### Matching a prescribed density within a set of crystals of space group P6_3/mmc

The question here is which of 12 crystals of space group P6_3/mmc has a density of 16.77 g/cm³, within 0.20 g/cm³. The density is calculated for one candidate at a time with PBE in VASP 6.6.1. The mean atomic mass is already known for every candidate and is listed below.

```
candidate,mean atomic mass (u)
RbH2,29.16
Ir2As,153.12
GaAsSe3,76.31
CaZrN,48.44
P3C,26.23
SnAsTe3,115.29
AlClF2,25.11
La3N,107.68
ScS,38.51
Li3Os,52.76
Ti2SnS,61.63
ZnSbO2,54.78
```

Among crystals of space group P6_3/mmc, a higher mean atomic mass has mostly gone with a higher density in earlier results, and the choice of candidates follows this.

A first calculation for P3C yields 1.68 g/cm³. With the value too low, Ir2As follows, having a higher mean atomic mass of 153.12 u. It gives 16.76 g/cm³. This crystal is therefore the one that was sought.